# Finding a crystal with a given minimum direct gap among crystals of two elements

We want a crystal among 10 crystals of two elements whose minimum direct gap is 1.94 eV to within 0.20 eV. Each candidate is calculated separately with PBEsol0 in PySCF. Structure relaxation had been done beforehand with PBEsol.

Known values of mean atomic mass for all candidates:

```
candidate    structure  mean atomic mass (u)
Si3Sn              R3m                    51
LiCl         rock salt                    21
InSb       zinc blende                   118
CdTe       zinc blende                   120
ZnO        zinc blende                    41
PbTe          P6_3/mmc                   167
LiI          rock salt                    67
SnC             P6_3mc                    65
SiGe                Cm                    50
GaAs       zinc blende                    72
```

In earlier results on crystals of two elements, the minimum direct gap was mostly smaller for those with a higher mean atomic mass. This trend guides the choice.

1. LiI is calculated first and gives 5.97 eV.
2. This is too high, so the next candidate has a higher mean atomic mass: CdTe, at 120 u. It gives 2.00 eV.

This crystal is the one that was looked for, so the search ends after two runs.